**Selecting one of the films that contain iridium by its density of states near the Fermi level**

Among 12 films that contain iridium, we look for one with a density of states near the Fermi level of 0.63 states/eV per atom ± 0.03 states/eV per atom. Candidates are calculated one by one with r2SCAN in VASP.

The table lists the mean nearest-neighbour distance of each candidate, taken from earlier calculations.

```
candidate       crystal structure    film  mean nearest-neighbour distance (Å)
Zr2Ir(101)                 I4/mcm  10.6 Å                                2.691
PdIrGe(100)                P4/nmm   3.8 Å                                2.489
IrRuO4(100)               P-42_1m   4.5 Å                                1.909
IrGe(010)                    Pnma   7.1 Å                                2.416
IrW(100)                     Pmma   4.4 Å                                2.585
PtIrSiGe(100)              Pmn2_1   3.6 Å                                2.373
TiIrSi2(010)               Pmc2_1   4.6 Å                                2.422
Al4CoIr2(0001)               R-3m  13.3 Å                                2.485
CdIr4(10-11)                 R-3m   4.7 Å                                2.577
Ta2NbIr(110)              Heusler   9.0 Å                                2.707
GaNiIrBi(100)              Pmn2_1   3.9 Å                                2.418
CuIr(11-20)                  R-3m   8.0 Å                                2.555
```

In earlier results on films that contain iridium, the density of states near the Fermi level was mostly higher for those with a larger mean nearest-neighbour distance. This trend guides the choice.

1. We begin with IrW(100). Its density of states near the Fermi level comes out as 0.83 states/eV per atom.
2. To bring the value down, the next choice has a smaller mean nearest-neighbour distance: TiIrSi2(010), with 2.422 Å, giving 0.61 states/eV per atom.

This crystal is the one that was looked for, so the search ends after two runs.